**Log: screening crystals of 5 elements by volume per atom**

Goal: among 11 crystals of 5 elements, one with a volume per atom of 14.22 Å³, within 0.60 Å³. I run r2SCAN in the unnamed plane-wave code on the candidates one after the other. Candidates with their mean atomic mass, known in advance:

```
candidate,structure,mean atomic mass (u)
BaSrZrSnO6,P4_2/mmc,53.1
ZrTi2VSi6Ge2,C222,46.0
Al5InSbAs3P2,P1,54.9
Zr2Ti2NbWN6,P3m1,53.2
Zn2CdHg3Se3S3,P31m,98.2
Al5GaIn2As5N3,Pm,53.2
YNbSiGeO8,I-4m2,34.2
NaLi3H8Cl4O4,C2/m,12.9
Y2Sc2Ga2InN7,Imm2,44.3
Ga2CuAgTe2Se2,C2,90.5
LiCdAgSiS4,I-4,47.9
```

Among crystals of 5 elements, a higher mean atomic mass has mostly gone with a larger volume per atom in earlier results, so I let that guide the choice.

For Ga2CuAgTe2Se2, the first candidate, the result is 26.07 Å³. That is too high, so next is a crystal with a lower mean atomic mass: Y2Sc2Ga2InN7, at 44.3 u. It gives 12.00 Å³. The last two results point, along a straight line, to a mean atomic mass near 51.6 u. I ran BaSrZrSnO6, whose mean atomic mass is 53.1 u, and got 14.13 Å³. BaSrZrSnO6 meets the target with 14.13 Å³, after three runs.